Aim: among 9 crystals that contain antimony, find one with a band gap of 5.078 eV, within 0.200 eV. Candidates are calculated one by one with PBE0@PBE in GPAW. Structures: relaxed with PBE+D3(BJ) before these calculations.

The table gives the known mean atomic mass of each candidate.

| candidate | structure | mean atomic mass (u) |
|---|---|---|
| BiSbBr6 | R3 | 101 |
| In2Sb2Te3S3 | Cm | 95 |
| Sb4Se3S3 | Pmc2_1 | 82 |
| SbAsO4 | P2_1/m | 43 |
| Bi3SbS6 | R-3m | 94 |
| Sb4Te4SeS | Cm | 111 |
| Sb2I3Cl3 | P31m | 91 |
| BiSbI6 | P312 | 137 |
| Sb2AsPO8 | Pm | 40 |

Among crystals that contain antimony, those with a higher mean atomic mass have mostly had a smaller band gap in earlier results. The choice follows this trend.

Starting with In2Sb2Te3S3, the band gap comes out as 0.961 eV. Being below the target, this result points to a crystal with a lower mean atomic mass. SbAsO4, whose mean atomic mass is 43 u, gives 5.117 eV. That matches the target within tolerance. The search ends with this crystal.